# Adjusting biaxial strain in the (001) plane to reach a chosen volume per atom in HfN (rock salt)

The question addressed is which biaxial strain in the (001) plane gives HfN (rock salt) a volume per atom of 11.16 Å³ to within 0.02 Å³. The answer comes from a series of PBEsol calculations in VASP. The available settings are -1.5, -1, -0.5 and 0 %, and runs at any other setting are not possible.

A first calculation at 0 % yields 11.32 Å³.
The value obtained so far is too high. Because stretching a crystal usually gives it more volume, the search moves to -0.5 %, which gives 11.22 Å³.
Drawing a straight line through the two most recent results puts the target near -0.80 %, so the next run uses the closest available setting, -1 %, and obtains 11.13 Å³.
Because the results for the neighbouring settings -1 % and -0.5 % bracket the target of 11.16 Å³ without either lying within the tolerance, no setting is selected. The nearer one is -1 %, which gives 11.13 Å³. A straight line through both results meets the target at approximately -0.83 %.

For reference, the runs described so far are listed below in the order in which they were performed.

```
strain (%)  volume per atom (Å³)
0                          11.32
-0.5                       11.22
-1                         11.13
```